# Locating a chosen density among crystals of space group Fmmm

This section searches 9 crystals of space group Fmmm for a crystal with a density of 8.4 g/cm³, to within 0.5 g/cm³. Each candidate in turn is calculated in MACE with MACE-MPA-0. For every candidate the mean atomic mass is known in advance. The values are given below.

| candidate | mean atomic mass (u) |
|---|---|
| SrCa3As2H2 | 45 |
| VW2 | 140 |
| Cr2Pd3Pt3 | 126 |
| HfGeO4 | 53 |
| Nb6W | 106 |
| TaW2 | 183 |
| AgW2 | 159 |
| NbW2 | 154 |
| ScTaFe | 94 |

Earlier results for crystals of space group Fmmm show that those with a higher mean atomic mass mostly have a higher density. This trend guides the choice of candidates. Calculated first, VW2 has a density of 15.0 g/cm³. Since the value exceeds the target, the search moves to ScTaFe, whose mean atomic mass of 94 u is lower. Its result is 9.4 g/cm³. Above the target as it is, this result calls for a crystal with a lower mean atomic mass. The choice falls on HfGeO4, with 53 u, which gives 3.3 g/cm³. No further candidate remains whose mean atomic mass lies between 53 u and 94 u, the range in which the results so far and the rule of the search locate a crystal with 8.4 g/cm³. The best approach to it was made by ScTaFe, at 9.4 g/cm³, and the search is concluded.